Which of 8 crystals of two elements has a transverse speed of sound of 2.3 km/s, within 0.1 km/s? The transverse speed of sound is calculated with PET-OMat-S in UPET, one candidate at a time. We start from earlier calculations of the mean nearest-neighbour distance. The table gives it for every candidate.

| candidate | structure | mean nearest-neighbour distance (Å) |
|---|---|---|
| AlNi | CsCl type | 2.499 |
| TaAl | P4/mmm | 2.824 |
| Si4Ge | C2/m | 2.375 |
| NiRh5 | P-6m2 | 2.644 |
| Si9C | R3m | 2.223 |
| ZrNb2 | cubic Laves | 2.946 |
| Mg3Al | Cu3Au type | 3.098 |
| CoW7 | Im-3m | 2.727 |

Earlier results for crystals of two elements show that a larger mean nearest-neighbour distance mostly goes with a lower transverse speed of sound. This guides the choice among these candidates.

1. For the first candidate, ZrNb2, the transverse speed of sound is 1.6 km/s.
2. The value falls short. A smaller mean nearest-neighbour distance should help, so CoW7 (2.727 Å) is next. It gives 2.6 km/s.
3. A straight line through the last two results puts the target at a mean nearest-neighbour distance of about 2.793 Å. Of the remaining candidates, TaAl comes nearest, at 2.824 Å. It gives 2.3 km/s.

Its result lies within the tolerance of the target value, 2.3 km/s. This crystal is the one sought.